To identify a crystal with a minimum direct gap of 0.81 eV (tolerance 0.04 eV) among 12 crystals of space group Cm, LDA calculations were run in GPAW 26.7.0 for one candidate at a time. The geometries used here were taken from earlier relaxations with rVV10. The search was guided by the known mean atomic mass of each candidate, given in the table below.

| candidate | mean atomic mass (u) |
|---|---|
| AlB2PN2 | 18 |
| GaB2PN2 | 25 |
| Ge7SnSe8 | 79 |
| PtSn2Se3S3 | 85 |
| Ge4NClF4 | 42 |
| WMoTe4 | 132 |
| MoTeS | 85 |
| Ge7SnTe8 | 103 |
| ZnSiSe3 | 66 |
| Ge7SnS8 | 55 |
| Ge7SnO8 | 47 |
| GeSn3O4 | 62 |

Earlier results for crystals of space group Cm had shown a tendency for those with a higher mean atomic mass to have a smaller minimum direct gap, and the search made use of this. The search began with Ge7SnS8, which gave 1.22 eV. The result was too high, so a crystal with a higher mean atomic mass was chosen next: PtSn2Se3S3, with a mean atomic mass of 85 u. It gave 0.83 eV. This value agreed with the target of 0.81 eV within the tolerance, and the crystal was taken as the one sought.